Among 15 crystals that contain niobium, one with a mean nearest-neighbour distance of 1.9707 Å to within 0.0300 Å was sought. Candidates were calculated one at a time with PBEsol in VASP 6.6.1.

For each candidate, the known mean atomic mass is given in the following table.

| candidate | structure | mean atomic mass (u) |
|---|---|---|
| TaNbSe8I | I422 | 93.87 |
| NbW2Si5Sn | Cm | 79.97 |
| HfNb4N5 | Immm | 62.01 |
| Nb3Ge | Cu3Au type | 87.84 |
| TaNbV2O8 | C222 | 41.98 |
| Mg2ScNbO6 | P4/mmm | 28.25 |
| Hf2Nb2CN3 | Pm | 74.60 |
| Nb2Mo3 | C2/m | 94.73 |
| NbCoRuMo | Pmmm | 87.21 |
| TiTaNb2Cu4 | P4mm | 83.60 |
| Hf2NbCN2 | I4mm | 81.65 |
| Hf4NbN5 | R-3m | 87.69 |
| TiNbWC3 | P3m1 | 60.11 |
| Nb4As2O | P-6m2 | 76.78 |
| TaNb4VN6 | P-6 | 57.30 |

The choice of candidates was guided by earlier results for crystals that contain niobium, in which those with a higher mean atomic mass mostly show a larger mean nearest-neighbour distance.

1. First in line is NbCoRuMo, yielding 2.6668 Å.
2. Too high. A crystal with a lower mean atomic mass is chosen, TaNbV2O8 (41.98 u), and gives 1.9718 Å.

The search thus ends with this crystal, which meets the target within the tolerance.